For Mg2SiSnN4 (I-4), the pressure is varied until the lattice parameter c reaches 8.736 Å within 0.008 Å. Each run is a PBEsol calculation in VASP 6.6.1. Results are available for 0, 2, 4 and 8 GPa, and nowhere in between.

The first run, at 0 GPa, gives 8.798 Å. So far the result is too high, and pressure usually shortens the lattice parameters. This points to 2 GPa as the next setting. It gives 8.755 Å. That step moved in the right direction without reaching the target. A run at 4 GPa, further on, gives 8.713 Å. No setting meets the tolerance. The target of 8.736 Å lies between the results for 2 GPa and 4 GPa, which are neighbouring settings, but neither is close enough. The closer one is 2 GPa, with 8.755 Å. A straight line between the two results reaches the target at about 2.9 GPa.